# Finding the right biaxial strain in the (001) plane for a chosen volume per atom in SrIr2 (cubic Laves)

The question here is which biaxial strain in the (001) plane brings the volume per atom of SrIr2 (cubic Laves) to 18.878 Å³, within 0.050 Å³. We answer it with PBEsol calculations in GPAW 26.7.0. Runs are possible at -3, -1.5, 0, +1.5 and +3 %, and at no other settings.

To begin with, a run at 0 % gives 18.616 Å³.

Physics gives a clear hint here, since stretching a crystal usually gives it more volume. As the value so far is too low, the next step is +3 %, which yields 19.137 Å³.

The linear estimate from the last two runs is about +1.5 %. The nearest setting to that is +1.5 %, and the run there gives 18.866 Å³.

That is within the tolerance, so the search ends here after three runs.